The pressure required for a chosen volume per atom in TiNbGe4 (F222)

At which pressure does the volume per atom of TiNbGe4 (F222) come to 15.491 Å³, to within 0.090 Å³? We answer this question with r2SCAN calculations in VASP. The admissible settings for a run are 0, 5, 10 and 20 GPa. No other values can be treated.

Starting at 0 GPa, we obtain 15.991 Å³. Because pressure lowers the volume per atom, a result that is too high tells us on which side of the current setting to look. The next run uses 10 GPa and yields 14.995 Å³.

A straight line through the last two runs reaches the target at about 5.0 GPa. The nearest available setting is 5 GPa, which gives 15.446 Å³. The result therefore meets the target within the tolerance. In total, three runs were needed.